The aim was to find the pressure at which the lattice parameter b of Ta2SiGe (Pmmm) reached 3.8278 Å, within 0.0020 Å. Each run was a PBE calculation in VASP. Runs were possible only at 0, 1.5, 3 and 6 GPa.

The first run, at 0 GPa, gave 3.8445 Å. The last value was too high. The next setting, 3 GPa, was taken from the side indicated by the fact that pressure usually shortens the lattice parameters, and the run gave 3.8272 Å.

That value was close enough to 3.8278 Å, and the search stopped there, having taken two runs. Exactly 3.8278 Å would have been reached at about 2.90 GPa, interpolating between the runs.